To find the share of Cl replaced by Br that brings the band gap of Rb2SnCl6 (Fm-3m) to 2.2 eV (within 0.1 eV), I ran a series of PBE calculations in the unnamed code. The only settings I can do runs at are 0, 16.7, 50, 83.3 and 100 %.

At 0 % the first calculation gives 2.5 eV.

With the first run placed at one end of the range of settings and its result too high, all remaining candidates lie on a single side. Among them, 50 % comes next, and it gives 1.7 eV.

A straight line through the last two runs reaches the target at about 19 %. The nearest setting I can use is 16.7 %, which gives 2.2 eV.

That falls inside the tolerance, and the search took three runs in total.